This section describes a search for the strain along [11-20] under uniaxial stress that brings the density of GeSb2Te4 (R3m) to 6.20 g/cm³, within 0.01 g/cm³. All runs use r2SCAN+rVV10 in VASP. Calculations are available only at the following settings: -1.2, 0, +1.2 and +2.4 %.

An initial calculation at +1.2 % yields 6.17 g/cm³. The present value is too low. As stretching a crystal usually lowers its density, the appropriate next setting is -1.2 %. The calculation at this setting gives 6.24 g/cm³. A straight line through the last two runs reaches the target at about +0.2 %. The nearest available setting is 0 %, which gives 6.20 g/cm³. As this lies within the tolerance, the search terminates here.